# Sb2Se3 (single layer): electron affinity against biaxial strain in its plane

The task is to determine the biaxial strain in its plane that brings the electron affinity of Sb2Se3 (single layer) to 4.525 eV, allowing a deviation of 0.020 eV. Each run is an HSE06 calculation in VASP. The geometries used here come from an earlier relaxation with PBE. Consider only -2, -1, 0, +1 and +2 %, since runs at any other setting are not possible here.

A first calculation at 0 % gives 4.358 eV. Since the value is too low and one run does not fix the direction, a second point is taken at -2 %. It gives 4.184 eV. The line through the two most recent results meets the target at roughly +1.9 %. Rounded to an available setting, this is +2 %, giving 4.521 eV. Since this agrees with the target 4.525 eV within the tolerance, the search stops here.